Which pressure gives the wanted minimum optical phonon frequency for GaIn3Se3S (P3m1)

I looked for the pressure at which GaIn3Se3S (P3m1) has a minimum optical phonon frequency of 35.2 cm⁻¹, within 0.6 cm⁻¹. The runs used r2SCAN+rVV10 in VASP 6.6.1. We can only run it at 0, 2, 4 and 8 GPa.

At 0 GPa, the result was 23.1 cm⁻¹.

My first run was at an end of the range. The value came out too low. That leaves settings on one side only, so I moved to 2 GPa. It gives 26.1 cm⁻¹.

A straight line through the two latest results hits the target near 8.1 GPa. The nearest setting is 8 GPa, and there the result was 35.0 cm⁻¹.

This lies within the tolerance of the target. The search took three runs.